The aim was to find which of 10 crystals of four elements had a bulk modulus of 217.46 GPa, within 8.00 GPa. The bulk modulus was calculated with PBEsol in VASP 6.6.1 for one candidate at a time. Previously calculated values of the formation energy for the candidates were as follows.

| candidate | structure | formation energy (eV/atom) |
|---|---|---|
| Al2BSbAs2 | Imm2 | -0.0936 |
| K4Mg4Sb3As | I4mm | -0.6064 |
| AlNiCuIr | Pmmm | -0.3883 |
| K6ZnCdH10 | I-42m | -0.2218 |
| LaY2Cu3O6 | C2/m | -2.4106 |
| HfVCN | P4/mmm | -1.0145 |
| Ti4Pt4Sn3Pb | P-43m | -0.7726 |
| Li4Zn4AsP3 | P-43m | -0.5350 |
| Ga2Sb2As3P | Pm | -0.0647 |
| NbVAg2O6 | Fm-3m | -1.7128 |

Earlier results for crystals of four elements showed that those with a higher formation energy mostly had a lower bulk modulus, and this guided the choice of candidates.

The search began with Li4Zn4AsP3, which gave a bulk modulus of 67.97 GPa. To raise the result, a candidate with a lower formation energy was selected, namely NbVAg2O6 (-1.7128 eV/atom). It gave 212.70 GPa. The crystal was therefore the one sought, and the search concluded.